The question is which strain along [1-100] under uniaxial stress brings the band gap of Al2GaInO6 (R3) to 2.790 eV within 0.020 eV. I calculate this with PBE in the unnamed plane-wave code. I could only run the calculations at 0, +1.5, +3 and +4.5 %.

At 0 %, the first result is 2.994 eV. At the extreme setting used first, the computed value is too high. The remaining settings lie on a single side, and +1.5 % is taken next. It gives 2.920 eV. A linear estimate gives about +4.1 %. The nearest setting to that is +4.5 %, where the result is 2.735 eV. Drawing a straight line through the last two results, I expect the target at about +3.6 %. At +3 %, the nearest setting, I get 2.840 eV. I could not find a setting within the tolerance. +3 % and +4.5 % are adjacent settings whose results bracket 2.790 eV, yet both miss it. +3 % comes closest, at 2.840 eV. Interpolating linearly between them puts the target at about +3.7 %.